# Screening crystals that contain caesium for a target mean nearest-neighbour distance

The search covers 10 crystals that contain caesium and stops at one whose mean nearest-neighbour distance is 3.34 Å, within 0.06 Å. Calculations use r2SCAN in VASP, one candidate per run. The known mean atomic mass of the candidates is as follows.

```
candidate           structure  mean atomic mass (u)
CsCSN                    Pnma                  47.7
Cs2NaBiI6               Fm-3m                 125.9
CsInI4                   Cmmm                 125.9
CsSb               P2_12_12_1                 127.3
CsLuBr2Cl2                R3m                  89.8
CsAuC2N2                  R-3                  63.7
Cs2AgBiCl6              Fm-3m                  79.5
CsKTiAg2Te4              Pma2                 105.1
CsCdBr3      cubic perovskite                  97.0
CsGeBr2Cl                  Cm                  80.2
```

In crystals that contain caesium, the mean nearest-neighbour distance is mostly larger when the mean atomic mass is higher, as earlier results show. The search uses this trend to pick candidates.

The search starts with CsLuBr2Cl2, which gives 2.87 Å.

The result is too low, so the next candidate has a higher mean atomic mass: CsKTiAg2Te4, with 105.1 u. It gives 2.94 Å.

The result lies below the target. Next is Cs2NaBiI6, whose mean atomic mass of 125.9 u is higher, and the calculation gives 3.33 Å.

That is within the tolerance, which ends the search with this crystal.